Crystals of space group C2/m: selection of a crystal with a given band gap

A crystal with a band gap of 0.759 eV, within a tolerance of 0.090 eV, is sought among 10 crystals of space group C2/m. Calculations are performed one crystal at a time, with PBEsol in VASP. These calculations start from structures relaxed with a different method, LDA. For guidance, the mean atomic mass of every candidate, known in advance, is tabulated below.

<table>
<tr><th>candidate</th><th>mean atomic mass (u)</th></tr>
<tr><td>Sc2InN3</td><td>41</td></tr>
<tr><td>Ni3Sn2Sb2</td><td>94</td></tr>
<tr><td>TaNbAl6</td><td>54</td></tr>
<tr><td>Si3Ge</td><td>39</td></tr>
<tr><td>Ge3SnO8</td><td>39</td></tr>
<tr><td>WMoSi4</td><td>65</td></tr>
<tr><td>SiGe2SnO8</td><td>35</td></tr>
<tr><td>Al2O3</td><td>20</td></tr>
<tr><td>TiNbAl6</td><td>38</td></tr>
<tr><td>Ta5VC6</td><td>86</td></tr>
</table>

In earlier results for crystals of space group C2/m, the mean atomic mass and the band gap mostly move in opposite directions: a higher mean atomic mass goes with a smaller band gap. This trend is used in selecting the next candidate. The search begins with Ni3Sn2Sb2, giving 0.000 eV. Being below the target, the result points to a lower mean atomic mass. For Ta5VC6 (mean atomic mass 86 u), the calculation gave 0.000 eV. To bring the value up, the next pick had a lower mean atomic mass. It was WMoSi4, whose mean atomic mass was 65 u, and the result was 0.000 eV. As the last result is too low, Sc2InN3, with a lower mean atomic mass (41 u), was calculated next and gave 0.775 eV. This is within the tolerance of the target, so this crystal is the one sought, and the search was ended after four runs.